Finding the strain along [111] under uniaxial stress that gives Ba (bcc) a target transverse strain

Here the goal is a transverse strain of 0.091 % for Ba (bcc), to within 0.020 %, by adjusting the strain along [111] under uniaxial stress. I did the calculations with optB86b-vdW in VASP. For this I'm restricted to runs at -2.4, -1.2, +1.2 and +2.4 %.

My first run was at +1.2 %, which gives -0.095 %. At this point the value is too low. Since a crystal that is stretched in one direction usually shrinks across it, I moved to -2.4 %, which gave 0.153 %. A linear estimate from the last two runs gives roughly -1.5 %, so the next run was at -1.2 %, the closest I can do, with 0.080 %. Since this is within the tolerance, I ended the search here.